Screening boron-doped crystals by maximum gap near the Fermi level

This part looks for a crystal among 13 boron-doped crystals whose maximum gap near the Fermi level is 5.21 eV, with a tolerance of 0.10 eV. Candidates are calculated one after the other with PBE, using Quantum ESPRESSO. The distance to the site's neighbours of each candidate is already known from earlier calculations and is listed in the table below.

| candidate | crystal structure | defect | mean distance to neighbours (Å) |
|---|---|---|---|
| TiSi4C5 | R3m | B-doped, cell of 40 atoms | 1.99 |
| Si5GeN8 | I-4 | B-doped, cell of 28 atoms | 1.61 |
| Si3GeO8 | Cmmm | B-doped, cell of 24 atoms | 1.95 |
| GaAlN2 | P3m1 | B-doped, cell of 36 atoms | 1.66 |
| MgSiO3 | Imm2 | B-doped, cell of 30 atoms | 1.83 |
| NbSi2BiO8 | I-4m2 | B-doped, cell of 36 atoms | 1.70 |
| GaAlP2 | P-4m2 | B-doped, cell of 24 atoms | 2.06 |
| Zn6SeS5 | P3m1 | B-doped, cell of 36 atoms | 1.98 |
| Y2Si3N4O3 | P-42_1m | B-doped, cell of 48 atoms | 1.58 |
| SiC | Imm2 | B-doped, +2.25% biaxial strain in the (110) plane, cell of 32 atoms | 1.97 |
| Si | diamond | B-doped, cell of 32 atoms | 2.07 |
| SiSnC2 | P6_3mc | B-doped, cell of 32 atoms | 2.09 |
| SiO2 | P6_322 | B-doped, cell of 36 atoms | 1.46 |

Earlier results for boron-doped crystals show that those with a larger distance to the site's neighbours mostly have a lower value of the maximum gap near the Fermi level. This was used to guide the choice of candidates.

1. The search starts with B-doped GaAlN2, which gives 2.79 eV.
2. The result lies below the target, so B-doped SiO2 is tried next, as its distance to the site's neighbours is smaller (1.46 Å). It gives 5.21 eV.

This matches the target of 5.21 eV within the tolerance, so the search among the crystals ends here.